**Finding the biaxial strain in the (001) plane that gives ZrGeO4 (I4_1/a) a chosen density**

This search asks which biaxial strain in the (001) plane gives ZrGeO4 (I4_1/a) a density of 6.120 g/cm³, with a tolerance of 0.010 g/cm³. The answer comes from a series of calculations with PBEsol in the unnamed plane-wave code. Only -1.5, -0.75, 0, +0.75 and +1.5 % are available as settings for the runs, and any answer must be chosen from among them.

The first run is made at +0.75 % and gives a value of 6.011 g/cm³.

With a value that is too low, we can use what physics tells us to pick the next setting. In this case stretching a crystal usually lowers its density, which points toward −0.75 %, and that setting gives 6.115 g/cm³.

The result lies within the tolerance, which means the search is finished. Reaching 6.120 g/cm³ took two runs.